Using PBEsol in the unnamed plane-wave code, runs at several settings of pressure are made until the lattice parameter a of Ga2PN (P-4m2) lies within 0.0030 Å of 3.4899 Å. Only the following settings are available: 0, 2, 4 and 8 GPa.

At 8 GPa, the first run gives 3.4577 Å. Next step: 2 GPa, chosen because the value is too low and pressure usually shortens the lattice parameters. This run gives 3.5056 Å. Drawing a straight line through the last two results puts the target at about 4.0 GPa, so 4 GPa is run next and gives 3.4886 Å. The search therefore ends here, after three runs, with a result close enough to 3.4899 Å.